At which share of Bi replaced by Sb does the band gap of Bi2TeSe2 (single layer) come to 1.063 eV, within 0.020 eV? Calculations with PBE in GPAW answer this. The available settings are limited to 0, 25, 50, 75 and 100 %, and no runs are possible between or beyond them.

The first run, at 100 %, gives 0.752 eV. The starting setting sat at the edge of what is available, and the value it produced is too low. That leaves only settings on one side. Running 75 % next gives 0.819 eV. The value approached the target without reaching it, so the next run moves on to 50 %. It gives 0.822 eV. The last step went the right way but not far enough, so the next run is at 25 %, further on. It gives 0.919 eV. The result moved toward the target but did not reach it. Continuing in the same direction, the run at 0 % gives 1.073 eV. That is within the accepted range of the target, so the search finishes here. Interpolation between the runs puts the exact value of 1.063 eV at about 1.6 %.